## Which of the crystals of space group Cmmm has the wanted static permittivity?

Using PBEsol in VASP, I calculate the static permittivity of one candidate at a time until one of 14 crystals of space group Cmmm reaches 29.29, within 2.00. From earlier calculations I already know the minimum direct gap of each candidate:

```
candidate	minimum direct gap (eV)
KAlF4	6.6
HfSi2SnO8	2.8
ZrGe3O8	1.8
TaAlO4	1.8
LiAlF4	7.5
Mg3PbSe2S2	2.0
Hf2SiGeO8	1.6
Si2GeSnO8	2.5
Mg3ZnS4	1.4
TiSi3O8	1.7
GeTeO4	1.6
ZnCdF4	2.8
ZrHfO4	3.6
ZrGe2SnO8	1.8
```

Earlier results on crystals of space group Cmmm link a larger minimum direct gap to a lower static permittivity in most cases, and I rely on that when picking candidates.

1. My first calculation is for LiAlF4, and it gives 6.46.
2. The value falls short of the target, so I move to KAlF4, whose minimum direct gap of 6.6 eV is smaller. The calculation gives 5.23.
3. The result for KAlF4 moved away from the target, against the rule of thumb, so the minimum direct gap is not all that counts. I carry on with the search. To bring the value up, I go to a crystal with a smaller minimum direct gap: ZrHfO4 (3.6 eV). It gives 30.31.

The result for ZrHfO4, 30.31, lies within the tolerance, so I stop here.